The density of ZrO2 (Pca2_1) is to be brought to 5.95 g/cm³, within 0.01 g/cm³, by a suitable choice of biaxial strain in the (100) plane. The calculations use PET-OMat-S in UPET. Runs are possible at -1, 0, +1 and +2 %, and not at any setting in between.

The search starts at 0 %, with a result of 5.88 g/cm³. Here the value is too low, and stretching a crystal usually lowers its density. This points to -1 % as the next setting, which yields 5.96 g/cm³. This is close enough to the target to fall within the tolerance, and the search finishes with two runs.